Finding a crystal with a set shear modulus among crystals of space group P3m1

Which of these 13 crystals of space group P3m1 has a shear modulus of 67.9 GPa, to within 3.0 GPa? We work through them one at a time with PBE in the unnamed code.

The following table collects the mean nearest-neighbour distance of the candidates from earlier calculations.

\begin{tabular}{lr}
\hline
candidate & mean nearest-neighbour distance (Å) \\
\hline
Si2SnPb5 & 2.76 \\
MgZnO2 & 2.00 \\
Al3GaIn2N6 & 1.95 \\
ScAl3In2N6 & 1.99 \\
Al3GaIn2P6 & 2.41 \\
Sc2GaN3 & 2.04 \\
Al3GaIn2As6 & 2.51 \\
Mg6TeSe4S & 2.58 \\
Al3GaIn2Sb6 & 2.73 \\
AlBAsN & 1.80 \\
AlGaIn2As4 & 2.55 \\
SiGe11 & 2.47 \\
MgZnSeS & 2.45 \\
\hline
\end{tabular}

For crystals of space group P3m1, earlier results show a shear modulus that is mostly lower where the mean nearest-neighbour distance is larger. We let this guide which candidate to try.

First up is AlBAsN, with a result of 102.2 GPa.

Above target, so we go to Sc2GaN3, whose mean nearest-neighbour distance is larger at 2.04 Å. Result: 50.3 GPa.

A linear estimate from the last two results points to a mean nearest-neighbour distance of about 1.96 Å. The closest remaining candidate is Al3GaIn2N6, at 1.95 Å. It gives 83.6 GPa.

Fitting a straight line to the last two results gives an estimated mean nearest-neighbour distance of 1.99 Å. ScAl3In2N6, at 1.99 Å, is the best match left. It yields 65.9 GPa.

This is within the tolerance, so the search ends with this crystal after four runs.